We look for a heat capacity at 300 K of 23.2 J/(K·mol of atoms), within 0.1 J/(K·mol of atoms), among 11 crystals that contain cadmium. Each candidate is calculated in turn with PBEsol in VASP.

For each candidate, the mean nearest-neighbour distance is already available from earlier work. The table lists them.

```
candidate,mean nearest-neighbour distance (Å)
Sc2CdSe4 (I-4),2.57
CdCO3 (R-3c),1.49
KCdBi (P4/nmm),3.21
HfCd (P4/nmm),3.04
ZnCd2HgTe4 (P-4m2),2.75
BaSrCd4As4 (C2/m),2.81
Zn2CdS3 (P3m1),2.35
HgCdSe2 (P-4m2),2.64
ZnCd2S3 (P3m1),2.42
Cd3HgS4 (P-4m2),2.53
CaCd2P2 (P-3m1),2.67
```

In previous results for crystals that contain cadmium, the heat capacity at 300 K is mostly higher when the mean nearest-neighbour distance is larger. That trend guides which candidate to try.

Candidate 1 is CdCO3. The calculation gives 16.4 J/(K·mol of atoms).

Since the value lies below the target, we take ZnCd2HgTe4, whose mean nearest-neighbour distance is larger at 2.75 Å. Its result is 24.4 J/(K·mol of atoms).

A straight line through the last two results puts the target at a mean nearest-neighbour distance of about 2.56 Å. Of the crystals left, Sc2CdSe4 comes nearest, at 2.57 Å, and gives 23.7 J/(K·mol of atoms).

A linear estimate through the last two points gives a mean nearest-neighbour distance of about 2.44 Å. The remaining crystal closest to that is ZnCd2S3, at 2.42 Å. It comes out at 23.0 J/(K·mol of atoms).

The linear estimate from the last two results is a mean nearest-neighbour distance of about 2.46 Å. The closest remaining candidate is Cd3HgS4 (2.53 Å). It gives 23.2 J/(K·mol of atoms).

That is within tolerance: Cd3HgS4 gives 23.2 J/(K·mol of atoms). The search is finished after five runs.